The task was to find a crystal with a maximum zone-centre phonon frequency without LO shift of 1660.54 cm⁻¹, within 20.00 cm⁻¹, among 9 crystals of space group P6_3/mmc. Calculations used PET-OMat-S in UPET 0.3.1, one crystal after another.

The mean nearest-neighbour distance of every candidate was already known from earlier calculations. Here they are.

```
candidate  mean nearest-neighbour distance (Å)
Pt5B4                                     2.17
HfCu3                                     2.64
LiAlS2                                    2.30
NiSiGe                                    2.54
BaHfS3                                    2.73
Hf2ZnC                                    2.45
Sr3ReH7                                   2.04
Li3Mg                                     3.04
NiPtGe                                    2.54
```

The choice followed earlier results for crystals of space group P6_3/mmc. In these, the maximum zone-centre phonon frequency without LO shift was mostly lower where the mean nearest-neighbour distance was larger.

We started with NiPtGe. It gave 239.89 cm⁻¹. Too low. The next candidate needed a smaller mean nearest-neighbour distance. Sr3ReH7 had 2.04 Å and gave 1655.88 cm⁻¹. That result lay within the tolerance. This was the crystal looked for, found after two runs.